## The biaxial strain in the (100) plane at which LiInO2 (I4_1/amd) reaches a given maximum zone-centre phonon frequency without LO shift

To find the biaxial strain in the (100) plane at which LiInO2 (I4_1/amd) has a maximum zone-centre phonon frequency without LO shift of 610.76 cm⁻¹ (within 3.00 cm⁻¹), calculations were run with PBEsol using VASP. The settings covered by the runs are 0, +1.2, +2.4 and +3.6 %. No other settings can be checked with this data.

Starting at 0 %, the calculation gives 543.69 cm⁻¹. The search started at one end of the available settings. That first value is too low, so the remaining candidates all lie on one side, and +1.2 % comes next. Its result is 570.41 cm⁻¹. Moving further in the same direction, the run at +2.4 % gives 592.76 cm⁻¹. Following a straight line through the two most recent runs, the target would be met at roughly +3.4 %. At +3.6 %, the nearest setting, the result is 611.61 cm⁻¹. This is within the tolerance, and the search ends after four runs.